Which of these 12 crystals of space group Amm2 has a maximum atomic spin moment of 2.0 μB, within 0.1 μB? I answered this with r2SCAN calculations in VASP 6.6.1, one candidate after another.

Earlier calculations give the following density of states near the Fermi level for the candidates:

```
candidate     DOS within 0.2 eV of the Fermi level (states/eV per atom)
FeCo2NiB4                                                          0.37
Al3CoNiPt                                                          0.23
TaCr2CN2                                                           0.23
InCuSn2O6                                                          0.27
V2Co4Si3Ge                                                         0.76
CoNi2Pd3                                                           0.96
Co5IrWMo                                                           0.53
Ti3Al2Ni2Cu3                                                       0.75
IrWO5                                                              0.24
MgCu3O4                                                            0.61
Mn5FeSi2                                                           0.66
Co3Pd2RuSi3                                                        0.45
```

Among crystals of space group Amm2, a higher density of states near the Fermi level has mostly gone with a larger maximum atomic spin moment in earlier results, so I let that guide which candidate to try. I start with CoNi2Pd3, which gives 2.2 μB. The result is too high. Next is V2Co4Si3Ge, whose density of states near the Fermi level is lower at 0.76 states/eV per atom, and it gives 2.0 μB. So this is the one, found after two runs.